**Hunting for a particular ionisation energy among films with (001) faces**

Among 11 films with (001) faces, is there one whose ionisation energy comes to 5.08 eV, within 0.20 eV? The ionisation energy of each candidate is worked out in turn, using PBE in VASP. The crystal structures had already been relaxed with PBEsol before these calculations were made.

Previous calculations supply the band gap of all the candidates, gathered in the table below.

```
candidate,crystal structure,film,band gap (eV)
Sc2AlN3(001),Immm,18.3 Å,0.644
Si(001),diamond,"10.9 Å, H-capped",1.180
Ge2SnO6(001),C2/c,10.6 Å,1.234
LuVO4(001),I4_1/a,11.0 Å,2.519
InSb(001),Pa-3,7.9 Å,0.504
Bi2O3(001),Pccn,5.6 Å,1.581
La2O3(001),P-3m1,18.1 Å,3.993
Hf3Ta2O10(001),–,"8 Å, Ta at the surface",0.160
NaCl(001),–,"14 Å, Na at the surface",5.090
ZrSiO4(001),I4_1/a,7.8 Å,4.221
Na3SbSe4(001),I-43m,18.5 Å,1.102
```

The choice is guided by what earlier results show for films with (001) faces: those with a larger band gap mostly also have a higher ionisation energy.

The search opens with Hf3Ta2O10(001), and the result is 3.32 eV. That is too low, so the next candidate should have a larger band gap: LuVO4(001), with 2.519 eV. It gives 7.35 eV. A straight line through the last two results puts the target at a band gap of about 1.190 eV. The nearest of the remaining candidates is Si(001), at 1.180 eV, and it gives 5.02 eV. This crystal is the one the search set out to find.